Which of 9 crystals that contain chlorine reaches a shear modulus of 31.87 GPa within 0.40 GPa? I address this with PET-MAD-S 1.6 calculations in UPET, one candidate after another. Earlier calculations give the mean nearest-neighbour distance for each candidate, as summarised below.

| candidate | structure | mean nearest-neighbour distance (Å) |
|---|---|---|
| Cs2ScAgCl6 | P4/mmm | 2.72 |
| Tl2BrCl | P4/mmm | 3.38 |
| Na2Hf3Cl8 | R3m | 2.64 |
| K5ICl4 | P4/mmm | 3.21 |
| Rb2CdI3Cl | Immm | 3.08 |
| CsSnBrCl2 | P4/mmm | 3.04 |
| YW6P4Cl4 | P-1 | 2.50 |
| K4BrCl3 | R-3m | 3.17 |
| Cu4BrCl3 | P3m1 | 2.32 |

I guide the selection by a trend seen in earlier results for crystals that contain chlorine: a larger mean nearest-neighbour distance mostly comes with a lower shear modulus.

I start with Tl2BrCl, whose shear modulus comes out as 8.66 GPa. Too low. A crystal with a smaller mean nearest-neighbour distance comes next, namely YW6P4Cl4 at 2.50 Å, which gives 31.94 GPa. The value agrees with 31.87 GPa within the tolerance, so this crystal is the answer to the search.